Search over thickness of a film with (11-20) faces for a target electron affinity of ZnS (R3m)

Calculations with PBE in Quantum ESPRESSO were used to find at which thickness of a film with (11-20) faces the electron affinity of ZnS (R3m) came to 3.648 eV, within 0.020 eV. No runs were possible at settings other than 3.8, 5.8, 7.7 and 9.6 Å.

The search began at 5.8 Å, which gave 3.568 eV. The result lay below the target, and a second point was needed to find the direction. At 7.7 Å the value was 3.639 eV. This met the target within the tolerance. In all, two runs were made.